Which of the crystals that contain silicon has the wanted band gap

Which of 10 crystals that contain silicon has a band gap of 2.5 eV, within 0.1 eV? We calculate the band gap for one candidate at a time with revPBE in VASP 6.6.1.

The mean nearest-neighbour distance of every candidate is known from earlier calculations. The table lists them.

| candidate | structure | mean nearest-neighbour distance (Å) |
|---|---|---|
| Si3SnC4 | Amm2 | 1.93 |
| SnSiO4 | C2 | 1.77 |
| TiSi | Cmmm | 2.65 |
| SiGe7 | Amm2 | 2.48 |
| Hf2Si2PCl | P4mm | 2.65 |
| Si2Ge3Sn | C222_1 | 2.49 |
| Ta2SiC | R-3m | 2.34 |
| SiSn | R-3m | 2.59 |
| SiC | P6_3mc | 1.90 |
| Si5Ge | Imm2 | 2.38 |

Among crystals that contain silicon, those with a larger mean nearest-neighbour distance mostly have a smaller band gap, according to earlier results. The search follows this.

First comes TiSi, with a result of 0.0 eV. That is too low. So we take a crystal with a smaller mean nearest-neighbour distance: SiC, at 1.90 Å. It gives 2.2 eV. A straight line through the last two results puts the target at a mean nearest-neighbour distance of about 1.80 Å. The closest remaining candidate is SnSiO4, at 1.77 Å. It gives 2.5 eV. That matches the target of 2.5 eV. The search ends here.